We search 14 crystals that contain boron for a formation energy of −0.627 eV/atom, within 0.060 eV/atom, calculating one candidate at a time with r2SCAN+D3(BJ) in VASP. The mean atomic mass of each candidate is already known and listed below.

```
candidate	structure	mean atomic mass (u)
GaB2N3	P-6m2	22.2
AlBAsN	Amm2	31.7
B2PN	Pmc2_1	16.7
B4AsN3	P-6m2	20.0
GaBAsN	Amm2	42.4
GaB3As2N2	Imm2	35.0
B4PN3	R-3m	14.5
B5SbN6	P-6m2	21.7
AlGaBN3	Cm	24.9
ScB6N7	Fmm2	14.8
AlB2N3	R32	15.1
ScAl2B3N6	P-6m2	17.9
GaBSbN	P-6m2	54.1
InBAsN	Amm2	53.6
```

For crystals that contain boron, previous calculations show a trend: the mean atomic mass and the formation energy mostly rise together. A higher mean atomic mass therefore suggests a higher formation energy. The first candidate is ScB6N7, with a formation energy of −1.210 eV/atom. This is too low, so a crystal with a higher mean atomic mass is next: AlGaBN3, with 24.9 u. It gives −0.732 eV/atom. The last two results, joined by a straight line, reach the target at a mean atomic mass of about 27.1 u. Next comes AlBAsN, the closest left at 31.7 u, which gives −0.646 eV/atom. The search stops here, since this crystal meets the requirement. It took three runs.